The electron affinity of MnCdCl4 (single layer) as a function of biaxial strain in its plane

The question here: at what biaxial strain in its plane does the electron affinity of MnCdCl4 (single layer) reach 4.378 eV, within 0.008 eV? We answer it with PBEsol calculations in GPAW. Only the settings 0, +1.2, +2.4 and +3.6 % can actually be computed here.

We start at 0 % and get 4.362 eV. We started at the edge of the range and landed too low. From here the search can only go one way, so we try +1.2 %. This gives 4.400 eV. Neither 0 % nor +1.2 % gives a result within the tolerance, although the target of 4.378 eV lies between them. Of the two, 0 % comes closest with 4.362 eV. Drawing a straight line between the two results, we would reach the target at about +0.5 %.